### Searching among crystals that contain germanium for a crystal with a given band gap

The task is to pick from 13 crystals that contain germanium one whose band gap is 2.0 eV, to within 0.1 eV. I run PBE calculations in VASP for one candidate after another. All structures were first relaxed with PBEsol, and I used them as they were.

Below is the mean atomic mass of every candidate, known before the search.

| candidate | mean atomic mass (u) |
|---|---|
| Ge3N4 (I-43d) | 39 |
| Hf2GeO6 (Immm) | 58 |
| Ge2SnPb2C (I-4m2) | 115 |
| ZrHf2GeO8 (Pmm2) | 54 |
| ZrHfGe2O6 (Pmm2) | 51 |
| MoSiGe (Pnma) | 66 |
| GeSn (zinc blende) | 96 |
| Ti3GeC2 (P6_3/mmc) | 40 |
| Pt4Si3Ge (R3m) | 117 |
| GeSnTeSe (R3m) | 99 |
| Hf2NiPtGe2 (R3m) | 126 |
| PdPtGe2 (P2_1/m) | 112 |
| MgGa2GeN4 (I-4) | 37 |

I choose using a trend from earlier results for crystals that contain germanium: where the mean atomic mass is higher, the band gap is mostly smaller.

First I calculate GeSn: 0.0 eV. Too low. I move to a lower mean atomic mass and choose MgGa2GeN4 (37 u), which gives 2.0 eV. With this I have found the crystal for the target of 2.0 eV after two runs.